Here the question is which of 11 crystals that contain hafnium reaches a mean nearest-neighbour distance of 2.083 Å, within 0.030 Å. We answer it by calculating one candidate after another with PBEsol in Quantum ESPRESSO 7.5. Each candidate's mean atomic mass is known in advance, as the following table shows.

```
candidate      structure  mean atomic mass (u)
HfZnO3              R-3c                 58.37
HfTiN2             P-3m1                 63.59
HfSi4GeN8             Pm                 33.97
SrHfO3              Imma                 62.82
LiHf2BiO6             R3                 66.89
BaHfFe2O6         P4/mmm                 52.35
Sr2ZrHfO6          Fm-3m                 54.09
HfSiGe4N8            R3m                 43.51
HfPd2             I4/mmm                130.44
Ba4Hf2TiSnO12     I4/mmm                 63.24
Hf2TiNbSi4          Pmmm                 76.26
```

Among crystals that contain hafnium, a higher mean atomic mass mostly goes with a larger mean nearest-neighbour distance, as earlier results show. The search uses this to pick candidates. The search starts with BaHfFe2O6, whose mean nearest-neighbour distance comes out at 2.013 Å. That is too low, so the next candidate has a higher mean atomic mass: HfZnO3, at 58.37 u. It gives 1.949 Å. Contrary to the rule of thumb, HfZnO3 takes the result further from the target. The mean atomic mass evidently does not decide everything, and we continue. To raise the result, the next candidate is LiHf2BiO6, whose mean atomic mass of 66.89 u is higher. It gives 2.078 Å. This matches the target of 2.083 Å, and the search stops after three runs.